Among 9 films with (10-10) faces, we search for one whose electron affinity equals 3.980 eV to within 0.060 eV. Each candidate is calculated in turn with r2SCAN in VASP 6.6.1. Structural relaxation had been carried out beforehand with PBE, and these structures were used without change. Earlier calculations provide the band gap for all of the candidates, summarised in the table that follows.

| candidate | crystal structure | film | band gap (eV) |
|---|---|---|---|
| HfTa2O6(10-10) | P-3m1 | 6.3 Å | 0.19 |
| Si5PbC6(10-10) | P31m | 14.4 Å | 1.81 |
| Zn4S3O(10-10) | – | 13 Å, O at the surface | 2.10 |
| CaMgS2(10-10) | R-3m | 6.7 Å | 2.29 |
| AlGa2In3N6(10-10) | P31m | 5.1 Å | 0.86 |
| AlP(10-10) | wurtzite | 16.8 Å | 2.16 |
| C(10-10) | P6_3/mmc | 4.4 Å, H-capped | 3.05 |
| InAs(10-10) | wurtzite | 15.1 Å | 0.62 |
| SiGe3(10-10) | P6_3mc | 13.9 Å, H-capped | 0.86 |

Earlier results for films with (10-10) faces show that those with a larger band gap mostly have a smaller electron affinity. This trend guides the choice among the candidates.

The first candidate is AlGa2In3N6(10-10), and its electron affinity comes out as 4.538 eV. As the value is too high, the next candidate should have a larger band gap. For Si5PbC6(10-10), with 1.81 eV, the calculation gives 4.270 eV. From a linear estimate based on the last two results, the target should lie at a band gap near 2.84 eV. The nearest remaining candidate, C(10-10) at 3.05 eV, gives 0.627 eV. A linear estimate from the last two results suggests a band gap near 1.91 eV. The closest remaining candidate is Zn4S3O(10-10), with 2.10 eV, which yields 3.693 eV. The search can be summarised briefly. Its guiding rule and the values found so far indicate a band gap between 1.81 eV and 2.10 eV for the wanted crystal. No candidate left to try has a value in that window, and so the search concludes without a result. Across the four runs, the value nearest the mark was 3.693 eV, obtained for Zn4S3O(10-10).